# Which of the crystals of three elements has the mean nearest-neighbour distance we want

Take 9 crystals of three elements. We're looking for a mean nearest-neighbour distance of 1.86 Å, to within 0.03 Å. We compute one candidate at a time, with LDA in CP2K 2026.2.

The table lists the mean atomic mass for each candidate. We have those numbers already.

```
candidate	structure	mean atomic mass (u)
MgPb3O4	P4/mmm	88.7
Cu3SbS4	I-42m	55.1
In2Ge2O7	C2/m	44.3
CsKTe	half-Heusler	99.9
MnCoSi	P6_3/mmc	47.3
Ca4As2O	I4/mmm	46.6
CdSnAs2	I-42d	95.2
B3AsO6	C2	20.3
Al4SbAs3	Cm	56.8
```

For crystals of three elements, a higher mean atomic mass mostly goes with a larger mean nearest-neighbour distance. That is what earlier results show. So it guides our choice.

Let's begin with Ca4As2O. We get 2.53 Å. The value is too high, so we move to a lower mean atomic mass. We take B3AsO6 (20.3 u) and get 1.41 Å. Below target. Next is In2Ge2O7, whose mean atomic mass is higher, at 44.3 u. We get 1.80 Å. So the search ends without a match. From what we have seen, and from the rule we used, the right crystal would have its mean atomic mass between 44.3 u and 46.6 u. No remaining candidate has that. The closest was In2Ge2O7, with 1.80 Å.